## Biaxial strain in its plane required for a chosen ionisation energy in LaBiS2O (single layer)

Using VASP at the PBE level, we searched for the biaxial strain in its plane giving LaBiS2O (single layer) an ionisation energy of 5.33 eV, within 0.01 eV. The settings open to us are limited to 0, +1, +2 and +3 %.

The first run, at 0 %, gives 5.26 eV.

Starting from an extreme setting gave a value below the target. That leaves only the settings on one side, and +1 % comes next, at 5.33 eV. That meets the tolerance, and the search finishes after two runs.